Using LDA in GPAW, I search for the biaxial strain in the (0001) plane that gives Hf2TiS6 (P-3m1) a minimum direct gap of 0.260 eV, with a tolerance of 0.006 eV. I took the structures from an earlier relaxation with PBE+D3(BJ). Only the following settings can be used for a run: -0.8, 0, +0.8 and +1.6 %.

I start at 0 %, which gives 0.305 eV.

That is too high, and one run does not tell me which way to go, so I make a second run at −0.8 %. It gives 0.351 eV.

From the last two runs, a linear estimate gives roughly +0.78 %. I use +0.8 %, as close as the settings allow, and get 0.261 eV.

This result is close enough to the target of 0.260 eV, and I end the search after three runs.